Here I determine, with LDA calculations in the unnamed plane-wave code, the pressure at which GaAgTeO (R3m) has a volume per atom of 16.66 Å³ within 0.10 Å³. Runs were possible only at 0, 2, 4 and 8 GPa, so the answer is limited to these settings.

At 0 GPa, the first result is 17.81 Å³. So far the result is too high, and pressure lowers the volume per atom. I therefore tried 4 GPa next and got 16.63 Å³. It meets the target of 16.66 Å³ within the tolerance, so I made no further runs. Between the runs, interpolation gives about 3.90 GPa for exactly 16.66 Å³.